The biaxial strain in the (001) plane at which Al2Ga2As3P (P-4m2) attains a strain normal to the plane of 1.017 %, within 0.100 %, is sought through calculations with PET-OMAD-S in UPET 0.3.1. Values exist only at -1, -0.5, +0.5 and +1 %, with no intermediate settings.

The search starts at -0.5 %, with 0.507 %.

With the current value too low, the search moves to -1 %, because a crystal that is stretched in a plane usually gets thinner across it. This setting gives 1.013 %. The result matches the target of 1.017 % within the tolerance, so the search ends after two runs.